At what shear strain between [100] and [001] does the mean nearest-neighbour distance of TiRh (P4/mmm) come to 2.631 Å, give or take 0.002 Å? This search answers the question with PBEsol calculations run in SIESTA. Runs are available at 0, +1.5, +3 and +4.5 % and at no other settings.

At 0 %, the starting point, the calculation yields 2.674 Å.

With the first run at a limit of the range and its value too high, the remaining choices all lie on one side. The run at +3 % yields 2.646 Å.

The linear estimate from the last two runs is about +4.6 %. The nearest setting we can use is +4.5 %, and it gives 2.632 Å.

The result is close enough to the target of 2.631 Å, and no further runs are needed.